Among 10 crystals of space group P-6m2 that contain chlorine, the one with a volume per atom of 17.7 Å³ is to be found, to within 0.9 Å³. The candidates are calculated one at a time in MACE with MACE-MPA-0. For all candidates, the mean atomic mass is known in advance. It is given in the table below.

| candidate | mean atomic mass (u) |
|---|---|
| RbNbNCl | 56.96 |
| NaNbNCl | 41.34 |
| LiNbNCl | 37.33 |
| Mn2AsCl | 55.06 |
| Na3BrCl2 | 36.63 |
| Rb3BrCl2 | 67.87 |
| Mn2SbCl | 66.77 |
| Tl3BrCl2 | 127.32 |
| KNbNCl | 45.37 |
| CaCdAsCl | 65.72 |

The choice of candidates can be guided by earlier results for crystals of space group P-6m2 that contain chlorine. In those, the volume per atom was mostly larger when the mean atomic mass was higher.

The first candidate is KNbNCl, for which a volume per atom of 16.7 Å³ is obtained. The value is too low. The next candidate is therefore RbNbNCl, whose mean atomic mass of 56.96 u is higher, and 18.0 Å³ is found for it. The crystal that was sought has thus been found.